Which of 8 films that contain manganese has a maximum atomic spin moment of 3.97 μB, within 0.07 μB? Candidates were calculated one after another with vdW-DF-C09 in SIESTA. Each structure had been relaxed with PBEsol before the present calculations.

Earlier calculations provide the density of states near the Fermi level for every candidate, as given below.

\begin{tabular}{lrrr}
\hline
candidate & crystal structure & film & DOS within 0.2 eV of the Fermi level (states/eV per atom) \\
\hline
MnO(001) & rock salt & 17.4 Å & 0.489 \\
BaMn2P2(101) & I4/mmm & 10.8 Å & 0.700 \\
MnB(001) & Pnma & 6.1 Å & 0.790 \\
MnGaNi2(100) & I4/mmm & 5.6 Å & 0.690 \\
Mn3Sn(0001) & P6\_3/mmc & 6.4 Å & 1.409 \\
Mn3Fe3Sn2(0001) & – & 8 Å, Fe at the surface & 0.985 \\
Mn3Ni3Sn2(0001) & – & 8 Å, Ni at the surface & 0.882 \\
Mn2NiPd(110) & P4/mmm & 8.1 Å & 0.552 \\
\hline
\end{tabular}

In earlier results for films that contain manganese, those with a higher density of states near the Fermi level were mostly found to have a smaller maximum atomic spin moment, and the candidates were selected accordingly.

We began with MnB(001), whose maximum atomic spin moment comes out as 2.28 μB. The result falls short of the target. Moving to a lower density of states near the Fermi level, we calculated MnO(001) (0.489 states/eV per atom) and obtained 4.41 μB. Assuming a linear relation between the last two points, the target corresponds to a density of states near the Fermi level of roughly 0.551 states/eV per atom. Among the candidates left, Mn2NiPd(110) is closest at 0.552 states/eV per atom, and it yields 3.92 μB. Accordingly, this is the crystal being sought, found after three runs.